Runs with PET-OMAD-S in UPET are used to find the share of C replaced by N at which Si5GeC4 (Cm) reaches a lattice parameter a of 10.7823 Å. A deviation of up to 0.0020 Å is accepted. Calculations are available only at 0, 8.33, 12.5 and 25 %.

A first calculation at 8.33 % yields 10.7622 Å.

The value so far is below the target. The direction of change is not yet known. A second run at 0 % gives 10.7821 Å. This is within the tolerance. The search ends here.